We search 10 crystals of space group P-6m2 that contain carbon for a density of 13.6 g/cm³, within 0.3 g/cm³, and calculate the density for one candidate at a time with PBE in VASP. Before the search, we collect the known mean atomic mass of every candidate in a table.

| candidate | mean atomic mass (u) |
|---|---|
| Cu6TeC | 65 |
| Zr4AlGeC2 | 61 |
| Ag6TeC | 98 |
| NbRu4MoC6 | 55 |
| NbCr4MoC6 | 39 |
| Hf4AlInC2 | 110 |
| Nb2CO | 53 |
| W2SiC | 102 |
| VIn2CS | 65 |
| Au6TeC | 165 |

To choose the next candidate, I rely on earlier results for crystals of space group P-6m2 that contain carbon: those with a higher mean atomic mass mostly have a higher density.

We begin the search with Zr4AlGeC2. Its density comes out as 6.0 g/cm³. The value falls short of the target. We therefore try Au6TeC, which has a higher mean atomic mass of 165 u, and obtain 13.8 g/cm³. The result falls within the tolerance, so this is the crystal the search is after.